Selection of a crystal with a target density from crystals that contain iron

A density of 8.16 g/cm³, within 0.10 g/cm³, was sought among 9 crystals that contain iron by calculating one candidate at a time with PW91 in SIESTA. Known values of mean atomic mass for the candidates are given in the table.

```
candidate,mean atomic mass (u)
SrLaFeO4 (Cmcm),49.5
FeCo (C2/m),57.4
Fe2Ni (CdI2 type),56.8
FeNi3 (Cmmm),58.0
FeCu (P4/mmm),59.7
Sc4AlInFe2 (Pmmm),54.2
HfCrFe2 (P4/mmm),85.5
Fe2Co2NiPd3 (P2/m),75.9
FePd (R-3m),81.1
```

Among crystals that contain iron, a higher mean atomic mass has been found in earlier results to go mostly with a higher density, and the choice of candidates was guided accordingly.

For FeCu, the first candidate, the calculation gave 8.28 g/cm³. A crystal with a lower mean atomic mass was needed after this high value, and FeNi3, at 58.0 u, was calculated, giving 8.70 g/cm³. The calculation for FeNi3 contradicted the rule of thumb by moving away from the target. Other factors besides the mean atomic mass are therefore involved, and the search was continued. As the value exceeded the target, Sc4AlInFe2, whose mean atomic mass is lower at 54.2 u, was calculated next and gave 4.96 g/cm³. By a linear estimate from the two latest results, the target corresponds to a mean atomic mass of about 57.5 u. The closest remaining candidate, FeCo at 57.4 u, yielded 8.24 g/cm³. With this, the sought crystal was found after four runs in total.